Screening crystals that contain copper by elastic constant C13

The goal is an elastic constant C13 of 45 GPa, within 3 GPa. The candidates are 10 crystals that contain copper. We calculate them one after the other with PET-MAD-S 1.6, using UPET 0.3.1. Earlier calculations provide one more number per candidate, the formation energy. See the table.

```
candidate           formation energy (eV/atom)
Zn2Cu3 (R-3m)                          −0.0190
LiCuHBr (R3m)                          −0.5423
CuAu2Sn3 (P-3m1)                       −0.0863
Cu2RuMo (P4/mmm)                        0.3409
Cu3AuPd2Sn6 (R3)                       −0.1768
TiTlCuN2 (P-4m2)                       −0.4054
Cs2CuBiF6 (P4/mmm)                     −2.4277
ZnAl4Cu (I422)                         −0.0519
In2CuPS2 (I-4m2)                       −0.5538
GaCu2 (I4/mmm)                         −0.0732
```

This rule holds for crystals that contain copper in earlier results: if the formation energy is higher, the elastic constant C13 is mostly higher too. It guides the search. Candidate 1 is GaCu2. We get an elastic constant C13 of 108 GPa. The value is above the target. So the next crystal should have a lower formation energy. In2CuPS2 has −0.5538 eV/atom, and it gives 57 GPa. The result is too high. Next comes a crystal with a lower formation energy. We take Cs2CuBiF6 (−2.4277 eV/atom) and get 22 GPa. After three runs, no crystal was found. The results point to a formation energy from −2.4277 eV/atom to −0.5538 eV/atom. None of the remaining candidates falls in this window. In2CuPS2 came closest, at 57 GPa.